Goal for Mo4Se3S5 (Pm): find the biaxial strain in the (001) plane that gives a strain normal to the plane of -0.6 %, to within 0.1 %. Runs are done in UPET at the PET-MAD-S 1.6+D3(BJ) level. The available settings are -1.6, -0.8, +0.8 and +1.6 %, and no others can be run.

Run 1, at -0.8 %, yields 0.2 %. Current value too high. As a crystal that is stretched in a plane usually gets thinner across it, +1.6 % is the setting to try now. It gives -0.6 %. That is within the tolerance of the target, so the search stops here.